The target is a volume per atom of 10.92 Å³ for BP (zinc blende), with a tolerance of 0.06 Å³. The pressure is varied, and each setting is calculated with PET-OMAD-S in UPET 0.3.1. Only the values 0, 5, 10 and 20 GPa can be sampled in the calculations.

At 5 GPa, the first run gives 11.20 Å³. The value is too high at this point. We moved to 20 GPa, since pressure lowers the volume per atom. The new value is 10.41 Å³. A linear estimate from the last two runs puts the target near 10.3 GPa. The closest setting is 10 GPa. It gives 10.90 Å³. This result lies close enough to the target of 10.92 Å³. The search stops after three runs.

All runs described above are listed below in the order they were made.

```json
[
  {"pressure (GPa)": 5, "volume per atom (Å³)": 11.20},
  {"pressure (GPa)": 20, "volume per atom (Å³)": 10.41},
  {"pressure (GPa)": 10, "volume per atom (Å³)": 10.90}
]
```